Finding the share of Ag replaced by Au at which La3Ag4Sn4 (Immm) reaches a set density

Target: a density of 9.6 g/cm³, within 0.1 g/cm³, for La3Ag4Sn4 (Immm). Setting varied: share of Ag replaced by Au. Method: PET-MAD-S 1.6 in UPET 0.3.1. Only the settings 0, 25, 50, 75 and 100 % can be computed.

The first run, at 25 %, gives 8.4 g/cm³. Below the target, and with one run the way to go is unclear. The run at 0 % gives 7.9 g/cm³. The linear estimate from the last two runs is about 85 %. The closest setting available is 75 %, which gives 9.5 g/cm³. The result lies close enough to 9.6 g/cm³, within the tolerance, and the search is complete.